We have 8 crystals of space group P2_12_12_1. We want one with an effective hole mass of 2.1 mₑ, give or take 0.1 mₑ. Each candidate is calculated in turn with PBEsol in VASP. Earlier calculations give the band gap of each candidate. The table lists these values.

| candidate | band gap (eV) |
|---|---|
| NbSe2F | 0.5 |
| LuAgSe2 | 1.0 |
| NaAs | 0.6 |
| Ba3B2P4 | 1.5 |
| NaZnSiHO4 | 3.5 |
| ScAgSe2 | 0.6 |
| YAgSe2 | 1.0 |
| LaAgSe2 | 1.6 |

Earlier results for crystals of space group P2_12_12_1 show a trend. Those with a larger band gap mostly have a larger effective hole mass. We use this to guide the choice.

The search begins with LaAgSe2, which gives 0.8 mₑ. Below the target, so we move to a larger band gap. NaZnSiHO4 (3.5 eV) yields 2.1 mₑ. This crystal is the one sought. The search took two runs.